We searched for the pressure that brings the density of WN (WC type) to 16.06 g/cm³ within 0.03 g/cm³, using PBE in the unnamed code. Runs are available only at 0, 4, 8 and 16 GPa.

A first calculation at 0 GPa yields 15.89 g/cm³.

So far the result is too low, and pressure raises the density. The search therefore moves to 4 GPa, with 16.06 g/cm³. The target, 16.06 g/cm³, is met within tolerance, and the search ends.